A wanted density for HfNbN2 (P4/mmm), reached by changing the strain along [100] under uniaxial stress

Goal: the strain along [100] under uniaxial stress at which the density of HfNbN2 (P4/mmm) reaches 11.322 g/cm³, within 0.005 g/cm³. Calculations use PBEsol in VASP 6.6.1. Calculations can be done for -1, 0, +1 and +2 % and for no other settings.

The search starts at 0 %, which gives 11.395 g/cm³.

Stretching a crystal usually lowers its density. The value so far is too high. So +2 % is tried next. It gives 11.324 g/cm³. Target met: +2 % gives 11.324 g/cm³. Runs made: two runs.